At which biaxial strain in the (0001) plane does the minimum direct gap of BiSbTeSe2 (R3m) come to 0.399 eV, within 0.004 eV? This is determined by calculations with PBE+D3(BJ) in VASP. Only -1.5, -0.75, 0, +0.75 and +1.5 % are available as settings for the runs.

The first run, at 0 %, gives 0.352 eV.

The result lies below the target. A second run at +0.75 % is made to find the direction and yields 0.329 eV.

A straight line through the two latest points meets the target near -1.53 %, so -1.5 % is chosen. Result: 0.397 eV.

This agrees with the target within tolerance, which ends the search.

The runs described above are listed below in the order in which they were carried out.

| strain (%) | minimum direct gap (eV) |
|---|---|
| 0 | 0.352 |
| 0.75 | 0.329 |
| -1.5 | 0.397 |